For IrWO5 (Amm2), the biaxial strain in the (001) plane is sought at which the density equals 8.46 g/cm³, with a tolerance of 0.02 g/cm³. The values are obtained from calculations with rSCAN in VASP 6.6.1. For this purpose, computations are limited to the values -1.6, -0.8, 0, +0.8 and +1.6 %.

The search begins at 0 %, where the result is 8.25 g/cm³. It is known that stretching a crystal usually lowers its density. As the value at this stage is too low, the search proceeds to -0.8 %, which gives 8.36 g/cm³. Drawing a straight line through the two most recent runs gives an estimate of about -1.53 %. Of the available settings, -1.6 % lies nearest, and the run there gives 8.46 g/cm³. The target is thereby reached within the tolerance, and the search closes after three runs.